## Selecting a crystal from single layers by its ionisation energy

In this protocol the ionisation energy of 14 single layers is calculated one crystal after the other with PBE+D3(BJ) in VASP until one of them reaches 6.681 eV within 0.080 eV.

Values of the band gap from earlier calculations are available for all candidates and are listed below.

| candidate | band gap (eV) |
|---|---|
| SrPbI2Br2 | 2.850 |
| TaNbWS6 | 0.146 |
| Sc4Te3Se3 | 0.537 |
| NbI2O | 0.806 |
| NbReMo2S8 | 1.172 |
| W3MoS8 | 1.831 |
| InTe | 1.600 |
| MgI2 | 3.623 |
| GeC | 2.097 |
| MnBiSbTe4 | 0.416 |
| YBiI6 | 3.084 |
| CdI2O6 | 3.476 |
| LiHf2CuSe5 | 0.393 |
| Sc2Te3 | 0.406 |

Among single layers, a larger band gap has in earlier results mostly gone together with a higher ionisation energy. The search uses this to decide which candidate to try.

As the first candidate we take Sc4Te3Se3. Its ionisation energy comes out at 5.393 eV. Because the last result is too low, we move to SrPbI2Br2, whose band gap of 2.850 eV is larger. The calculation yields 6.626 eV. Since the value falls inside the tolerance, the search ends here with this crystal as the one sought.